## Setting the volume per atom of Ti12Si4BC (P-62m) through the biaxial strain in the (0001) plane

For Ti12Si4BC (P-62m), the aim is to find the biaxial strain in the (0001) plane at which the volume per atom becomes 14.68 Å³, within 0.03 Å³. This was done with PBE, using Quantum ESPRESSO. I should say that runs are possible at -1.6, -0.8, 0, +0.8 and +1.6 % and at nothing in between.

The first setting tried was 0 %, and it gave 14.46 Å³. The value so far is too low. Since stretching a crystal usually gives it more volume, the next setting belongs on the side that corrects this, so I tried +0.8 %, which gives 14.60 Å³. A straight line through the last two runs reaches the target at about +1.26 %. The nearest setting available is +1.6 %, which gave 14.74 Å³. The two neighbouring settings +0.8 % and +1.6 % give results on either side of 14.68 Å³, and neither is within the tolerance. The better of them is +1.6 %, with 14.74 Å³. A straight line between the two results meets the target at about +1.26 %, which falls between the available settings.